We seek the biaxial strain in the (001) plane at which Cu3Se2 (P-42_1m) has a density of 6.63 g/cm³, to within 0.01 g/cm³. The density is calculated with r2SCAN using the unnamed code. Consider only -1, 0, +1 and +2 %, since runs at any other setting are not possible here.

The run at 0 % returns 6.68 g/cm³. The value so far is too high. Since stretching a crystal usually lowers its density, the next setting is +1 %. It gives 6.63 g/cm³. The result is within the tolerance of the target value, so no further run is needed. The search took two runs.